Which of 12 crystals of three elements reaches a formation energy of −1.1374 eV/atom? A deviation of up to 0.0500 eV/atom is accepted. The candidates are calculated one after the other, using r2SCAN in the unnamed code.

The candidates and their known mean atomic masses are as follows.

| candidate | structure | mean atomic mass (u) |
|---|---|---|
| Si2GeSn | P31m | 62 |
| ZrWC | P3m1 | 96 |
| TaCuW2 | F-43m | 153 |
| TiTa2Mo3 | P4/mmm | 116 |
| MgSc2N | P6_3/mmc | 32 |
| AlNi2W | Heusler | 82 |
| AlNiRh | P3m1 | 63 |
| Al4PN3 | P3m1 | 23 |
| TiIn2Ag | P3m1 | 96 |
| Sc5NiAg4 | P4/mmm | 71 |
| Ga2HgSn | Cm | 115 |
| Sn3Se2S | C2/m | 91 |

Among crystals of three elements, a higher mean atomic mass mostly goes with a higher formation energy. Earlier results show this. The search uses it as a guide.

The first candidate is AlNi2W. Its formation energy comes out as −0.1390 eV/atom. The last result is too high. A crystal with a lower mean atomic mass is next. This is Al4PN3, with a mean atomic mass of 23 u. It gives −1.1396 eV/atom. The tolerance is met. This crystal is the result of the search.